## Determination of the biaxial strain in the (111) plane at which AlPt3 (Cu3Au type) attains a target volume per atom

The question addressed here was at which biaxial strain in the (111) plane the volume per atom of AlPt3 (Cu3Au type) would equal 14.86 Å³ to within 0.04 Å³. It was answered with PBEsol calculations in Quantum ESPRESSO 7.5. The grid of settings comprised -2, -1, 0, +1 and +2 % only.

Starting at 0 %, we obtained 14.49 Å³.

The run so far had given a value that was too low. The next setting, +2 %, was taken on the side indicated because stretching a crystal usually gives it more volume. It yielded 14.84 Å³.

The result met the target of 14.86 Å³ within the tolerance, so no further runs were made.